Finding the share of Ga replaced by In that gives Ga2SbP (P-4m2) a target lattice parameter c

For Ga2SbP (P-4m2), the lattice parameter c should come to 6.32 Å, within 0.03 Å. Calculations with SevenNet-l3i5 in SevenNet 0.13.0 determine the share of Ga replaced by In needed. Calculations are available only at the following settings: 0, 25, 50, 75 and 100 %.

We start at 50 % and obtain 6.15 Å.

This is too low, and one run does not show which way to go. A second run at 100 % gives 6.37 Å.

The results at 50 % and 100 % enclose the target. A run at 75 % gives 6.23 Å.

Between the neighbouring settings 75 % and 100 % the result passes the target value of 6.32 Å, but neither lies within the tolerance. The best available setting is 100 %, which gives 6.37 Å. Interpolating linearly puts the target at about 91 %.